Sought is the crystal among 14 crystals that contain tellurium with a density of 4.0 g/cm³, within 0.2 g/cm³. The density is calculated one candidate at a time with r2SCAN in the unnamed code. The following table gives the mean atomic mass of each candidate, known in advance.

```
candidate           mean atomic mass (u)
Te2S3 (R-3m)                       70.28
BeTe (P6_3/mmc)                    68.31
TiTeSe (P3m1)                      84.81
TeSe3 (Cu3Au type)                 91.13
GeSb2Te4 (I-4m2)                  118.08
TiTe2 (fluorite)                  101.02
HgTe (NiAs type)                  164.09
As2Te (I4_1/amd)                   92.48
MgZnTe2 (P-4m2)                    86.22
OsTe (zinc blende)                158.91
CdTe (rock salt)                  120.00
Ba2TeS (R-3m)                     108.58
PtTeSe (P3m1)                     133.88
SrTe (rock salt)                  107.61
```

Among crystals that contain tellurium, a higher mean atomic mass has mostly been found together with a higher density in earlier calculations, and the search is guided accordingly.

The search starts with GeSb2Te4, for which 6.2 g/cm³ is obtained. Too high. A lower mean atomic mass is chosen next, that of MgZnTe2 (86.22 u), which yields 4.6 g/cm³. A straight line through the last two results puts the target at a mean atomic mass of about 74.27 u. Te2S3 comes nearest among those left (70.28 u) and gives 4.7 g/cm³. Contrary to the rule of thumb, Te2S3 lies further from the target, which shows that the mean atomic mass alone does not decide. The search goes on. Since the value is too high, BeTe is calculated next for its lower mean atomic mass of 68.31 u. The result is 4.0 g/cm³. The search among the crystals ends here, since this one fulfils the condition.